Among 10 crystals of space group I4/mmm, one with an elastic constant C13 of 34.5 GPa to within 4.0 GPa was sought. Candidates were calculated one at a time with PET-OMAD-S in UPET 0.3.1. Earlier calculations provide the volume per atom of each candidate, as given in the table below.

```json
[
  {"candidate": "BaAl4", "volume per atom (Å³)": 22.9},
  {"candidate": "NbGe2", "volume per atom (Å³)": 16.0},
  {"candidate": "V3Pt4", "volume per atom (Å³)": 14.3},
  {"candidate": "BaO2", "volume per atom (Å³)": 16.2},
  {"candidate": "Y3InN4", "volume per atom (Å³)": 13.9},
  {"candidate": "Ti2WN3", "volume per atom (Å³)": 9.5},
  {"candidate": "ScCu2", "volume per atom (Å³)": 14.5},
  {"candidate": "KCu2BN2", "volume per atom (Å³)": 11.6},
  {"candidate": "Al2In", "volume per atom (Å³)": 19.4},
  {"candidate": "YSc2InN4", "volume per atom (Å³)": 12.4}
]
```

The choice of candidates was guided by earlier results for crystals of space group I4/mmm, in which those with a larger volume per atom mostly show a lower elastic constant C13.

The search opens with Ti2WN3, whose elastic constant C13 comes out at 136.0 GPa.

The value lies above the target. The search therefore moves to Al2In, whose volume per atom of 19.4 Å³ is larger, and obtains 47.5 GPa.

Too high. A crystal with a larger volume per atom is chosen, BaAl4 (22.9 Å³), and gives 33.5 GPa.

This crystal is therefore the one sought, and the search ends here.